**Maximum zone-centre phonon frequency without LO shift among crystals that contain zinc**

Problem: which of 11 crystals that contain zinc has a maximum zone-centre phonon frequency without LO shift of 835.0 cm⁻¹, to within 10.0 cm⁻¹? We calculate the maximum zone-centre phonon frequency without LO shift with r2SCAN in the unnamed plane-wave code, one candidate at a time. As a guide we use the mean atomic mass, known for all candidates and listed below.

```
candidate,mean atomic mass (u)
Zn2Si (antifluorite),53
Zn3CdSe2S2 (R3m),66
Cu2ZnSnS4 (P-42m),55
NaScZn4P4 (P2/m),45
NbZn2 (cubic Laves),75
Zn2SeS (Pmn2_1),60
Mg2ZnCdS4 (P3m1),44
ZnNiSn2 (P-3m1),90
TaZn2 (cubic Laves),104
MgZn2Cd3O6 (P31m),49
VZn2N3 (Cmc2_1),37
```

For crystals that contain zinc, earlier results suggest a simple rule: a higher mean atomic mass usually means a lower maximum zone-centre phonon frequency without LO shift. We let this rule steer the search.

For Cu2ZnSnS4, the first crystal we calculate, the maximum zone-centre phonon frequency without LO shift is 328.4 cm⁻¹. The result is below target, so VZn2N3, with a lower mean atomic mass of 37 u, is next. It gives 834.9 cm⁻¹. This is the crystal that meets the target of 835.0 cm⁻¹, so the search is complete.